Finding the pressure that gives CuO (rock salt) the Fermi velocity we want

The question was at which pressure the Fermi velocity of CuO (rock salt) reaches 4.98 ×10⁵ m/s, within 0.01 ×10⁵ m/s. I answered it with PBEsol calculations in Quantum ESPRESSO. The setup allows runs at 0, 4, 8, 12 and 16 GPa, but not at any other setting.

Starting at 8 GPa, the calculation gave 4.93 ×10⁵ m/s.

It came out too low. To find out which way to go, I ran 0 GPa as well and got 4.79 ×10⁵ m/s.

The last two runs, joined by a straight line, point to roughly 10.9 GPa. I used 12 GPa, the closest available, and it gave 4.98 ×10⁵ m/s.

With that, the target of 4.98 ×10⁵ m/s is met within the tolerance, and the search is done.

The table that follows lists the same runs again, in the order in which they were made.

\begin{tabular}{lr}
\hline
pressure (GPa) & mean Fermi velocity (×10⁵ m/s) \\
\hline
8 & 4.93 \\
0 & 4.79 \\
12 & 4.98 \\
\hline
\end{tabular}